How I found the strain along [001] under uniaxial stress for a chosen band gap in LaScPbO4 (I4mm)

I wanted to find the strain along [001] under uniaxial stress at which LaScPbO4 (I4mm) has a band gap of 2.352 eV, give or take 0.010 eV, and used r2SCAN in VASP 6.6.1 to get there. The crystal structures come from a prior PBEsol relaxation. My runs are limited to -1.5, 0, +1.5 and +3 %, with nothing in between.

At 0 % the first calculation gives 2.430 eV. This is above the target, but one run isn't enough to know where to go, so the second run was at +3 %, giving 2.282 eV. The straight line through the last two results hits the target around +1.6 %. The closest setting is +1.5 %, and that gives 2.356 eV. This is close enough to 2.352 eV, so no further runs were needed.